The target is a Debye temperature of 310.8 K for ZnPt (P4/mmm), with an accepted deviation of 1.0 K. The required pressure is found from a series of PET-OMAD-S calculations in UPET. The available settings are limited to 0, 2.5, 5 and 7.5 GPa, and no runs are possible at other values.

At 0 GPa, a value of 289.0 K is obtained in the first run. The first run was made at the extreme setting of the range, and the value obtained there was too low. Only settings on one side remain, so 2.5 GPa is run next. It gives 296.4 K. A straight line through the last two runs reaches the target at about 7.4 GPa. The nearest available setting, 7.5 GPa, is used next and gives 311.3 K. The search is complete after three runs: the setting 7.5 GPa gives 311.3 K, which meets the target of 310.8 K.